Selection of a crystal with a target band gap from crystals of space group P3m1

Among 9 crystals of space group P3m1, the one with a band gap of 0.53 eV, within 0.10 eV, was sought. The band gap was calculated for one candidate at a time with r2SCAN+D4 in VASP 6.6.1. Relaxation of the crystal structures had been carried out with PBEsol before these calculations.

The candidates are listed below together with their known mean atomic mass.

<table>
<tr><th>candidate</th><th>mean atomic mass (u)</th></tr>
<tr><td>In2SbN</td><td>91.35</td></tr>
<tr><td>GaInAsP</td><td>72.61</td></tr>
<tr><td>MgCd2TeS2</td><td>73.47</td></tr>
<tr><td>Al5InN6</td><td>27.81</td></tr>
<tr><td>RbNaCO3</td><td>28.08</td></tr>
<tr><td>GaAlSb2</td><td>85.06</td></tr>
<tr><td>In2PN</td><td>68.66</td></tr>
<tr><td>GaAlN2</td><td>31.18</td></tr>
<tr><td>In2AsN</td><td>79.64</td></tr>
</table>

Earlier results for crystals of space group P3m1 show that those with a higher mean atomic mass mostly have a smaller band gap. This relation was used to guide the choice of candidates. A value of 0.00 eV was obtained for the first candidate, In2SbN. A crystal with a lower mean atomic mass was needed after this low value, and In2AsN, at 79.64 u, was calculated, giving 0.00 eV. As the value fell short of the target, GaInAsP, whose mean atomic mass is lower at 72.61 u, was calculated next and gave 0.75 eV. By a linear estimate from the two latest results, the target corresponds to a mean atomic mass of about 74.67 u. The closest remaining candidate, MgCd2TeS2 at 73.47 u, yielded 0.62 eV. This crystal was therefore identified as the one sought, after four runs.